Among crystals that contain gallium, a crystal with the wanted effective hole mass

The task is to find, among 15 crystals that contain gallium, a crystal with an effective hole mass of 3.54 mₑ within 0.07 mₑ. We calculate one candidate after another with optB88-vdW, using SIESTA. From earlier calculations, I already know the minimum direct gap of every candidate:

| candidate | structure | minimum direct gap (eV) |
|---|---|---|
| AlGa2P3 | P6_3mc | 1.50 |
| AlGa2N3 | P6_3mc | 2.34 |
| GaBAsP | R3m | 1.09 |
| Ga2TeSe | Cm | 0.36 |
| GaSe | R3m | 0.50 |
| LuAlGa2O6 | R3 | 2.91 |
| GaAgO2 | R-3m | 1.56 |
| AlGaInP3 | P3m1 | 0.77 |
| Ga3InSe2S2 | P3m1 | 0.66 |
| AlGa2AsP2 | P3m1 | 1.05 |
| Al2GaInN4 | Pm | 1.69 |
| GaBP2 | P-4m2 | 0.92 |
| Ga3InB2N6 | P3m1 | 0.95 |
| GaAlP2 | P-4m2 | 1.74 |
| GaF3 | R-3c | 4.73 |

Earlier results show a trend for crystals that contain gallium. When their minimum direct gap is larger, their effective hole mass is mostly larger as well, so I let this guide the choice. For the first candidate, LuAlGa2O6, we obtain 1.96 mₑ. Because the result is too low, we move to a larger minimum direct gap and choose GaF3 (4.73 eV). Its result is 3.53 mₑ. That is close enough to 3.54 mₑ, and the search ends with this crystal.